**CuSe (P6_3/mmc): choosing the strain along [0001] under uniaxial stress to reach a target transverse strain**

We want to find the strain along [0001] under uniaxial stress at which CuSe (P6_3/mmc) has a transverse strain of −0.24 %, give or take 0.03 %. The runs use PBEsol in GPAW 26.7.0. The choice is limited to -2, -1, +1 and +2 %. Runs at other settings are not possible.

The first run, at +1 %, gives −0.13 %.

The result so far is too high, and a crystal that is stretched in one direction usually shrinks across it. On that basis the search continues with +2 %, which returns −0.26 %.

This meets the target of −0.24 % within the tolerance, so no further runs are needed.

An interpolation between the runs suggests that exactly −0.24 % lies at about +1.85 %.